## Finding the biaxial strain in the (001) plane at which AlBN2 (P-4m2) reaches a target minimum direct gap

At what biaxial strain in the (001) plane does AlBN2 (P-4m2) reach a minimum direct gap of 3.178 eV, within 0.020 eV? Calculations with LDA (VWN) in FLEUR MaX-R8.1 can answer that, as follows. The atomic positions and cell shapes were taken from a prior LDA relaxation. The set of settings is fixed at -3.6, -2.4, -1.2 and 0 %, and runs outside that set are not possible.

Starting at 0 %, the calculation gives 2.979 eV.
The first run used a setting at one end of the range, and its value came out too low. That leaves only the settings on one side, so the next run uses −1.2 %. It gives 3.079 eV.
From a straight line through the two most recent results, the target should be at about −2.4 %. The run at −2.4 %, as close as possible to that, gives 3.187 eV.
That counts as a match for the target, and the search is finished after three runs.

The full list of runs, in the order they were carried out, is below.

<table>
<tr><th>strain (%)</th><th>minimum direct gap (eV)</th></tr>
<tr><td>0</td><td>2.979</td></tr>
<tr><td>−1.2</td><td>3.079</td></tr>
<tr><td>−2.4</td><td>3.187</td></tr>
</table>